## Screening crystals that contain gallium for a wanted mean nearest-neighbour distance

Goal: find, among 8 crystals that contain gallium, a crystal whose mean nearest-neighbour distance is 2.08 Å give or take 0.02 Å. Method: r2SCAN+rVV10, code: unnamed code, one crystal per run.

For every candidate we already know the mean atomic mass. It is listed below.

\begin{tabular}{lrr}
\hline
candidate & structure & mean atomic mass (u) \\
\hline
GaInTe2 & I222 & 109.94 \\
AlGaBN3 & P3m1 & 24.92 \\
Ga3As2P & Imm2 & 65.00 \\
GaTlSeS & P-6m2 & 96.28 \\
GaInO3 & R-3 & 46.51 \\
Hf2GaC & R-3m & 109.68 \\
Sc3GaN4 & Pmmm & 32.58 \\
AlGa5P6 & R3 & 46.79 \\
\hline
\end{tabular}

To pick candidates we lean on earlier results for crystals that contain gallium: those with a higher mean atomic mass mostly have a larger mean nearest-neighbour distance. The first candidate is GaInO3. Its mean nearest-neighbour distance comes out as 1.98 Å. That is too low, so next we take a crystal with a higher mean atomic mass: Ga3As2P, whose mean atomic mass is 65.00 u. It gives 2.39 Å. Drawing a straight line through the last two points, we expect the target near a mean atomic mass of 51.02 u. So we take AlGa5P6 (46.79 u) and get 2.35 Å. End of search, three runs in total. To reach 2.08 Å, the crystal would need a mean atomic mass between 46.51 u and 46.79 u, as both the results and the search rule indicate. None of the remaining untried candidates lies there. The closest value we obtained was 1.98 Å, for GaInO3.